The aim is to locate the share of Si replaced by Ge for which ZrTiPd2Si4 (Pm) has a lattice parameter c of 6.7224 Å, accurate to 0.0080 Å, and VASP calculations at the PBEsol level serve this purpose. Only the settings 0, 6.25, 12.5 and 25 % are accessible to the calculations, which restricts the comparison to these points.

The first run, at 6.25 %, gives 6.7663 Å. Being too high, the value calls for a second run to find the direction, and at 25 % this yields 6.8861 Å. As the previous step moved away from the target, the search turns to the opposite side, at 0 %, where the result is 6.7262 Å. Since this meets the target of 6.7224 Å within the tolerance, the search ended here, having required three runs in all.